Pb5Te4S (I4/mmm): the pressure required for a prescribed lattice parameter c

We sought the pressure at which the lattice parameter c of Pb5Te4S (I4/mmm) reaches 31.52 Å, within 0.06 Å, using PBEsol calculations in VASP 6.6.1. Runs can be carried out only at 0, 1.5, 3 and 4.5 GPa, with no intermediate settings.

The first run, at 0 GPa, gives 31.66 Å.

It is known that pressure usually shortens the lattice parameters. As the value reached so far is too high, the search moves to the side this points to, where 1.5 GPa gives 31.34 Å.

Neither 0 GPa nor 1.5 GPa, which are adjacent among the available settings, brings the result within the tolerance, even though the target of 31.52 Å lies between their results. The closest is 0 GPa, with 31.66 Å. On a straight line between the two results, the target would be reached at about 0.7 GPa.